Search among 8 crystals of space group R3m that contain phosphorus for an isotopically pure lattice thermal conductivity at 300 K of 28.5 W/(m K), tolerance 1.0 W/(m K). Each candidate run separately with PBEsol in VASP.

Candidates and their mean atomic mass, known in advance:

| candidate | mean atomic mass (u) |
|---|---|
| Al5Sb3P2 | 56.2 |
| AlGa2In2P5 | 55.1 |
| Al4AsP3 | 34.5 |
| GaAlP2 | 39.7 |
| In5SbAs3P | 95.2 |
| Ga5SbAs3P | 72.6 |
| Al2GaIn2P5 | 50.8 |
| GaSiP | 42.9 |

We pick using a trend seen before in crystals of space group R3m that contain phosphorus. Those with a higher mean atomic mass mostly have a lower isotopically pure lattice thermal conductivity at 300 K. The trend is not assumed beyond crystals of space group R3m that contain phosphorus.

Started with GaSiP. Got 54.7 W/(m K). The value is too high. With a higher mean atomic mass of 72.6 u, Ga5SbAs3P is next and gives 18.2 W/(m K). Too low a result points to a lower mean atomic mass, and Al5Sb3P2, at 56.2 u, is calculated next, yielding 20.2 W/(m K). This is below the target, so a crystal with a lower mean atomic mass is next: Al2GaIn2P5, with 50.8 u. It gives 28.2 W/(m K). This is the one. We stop here.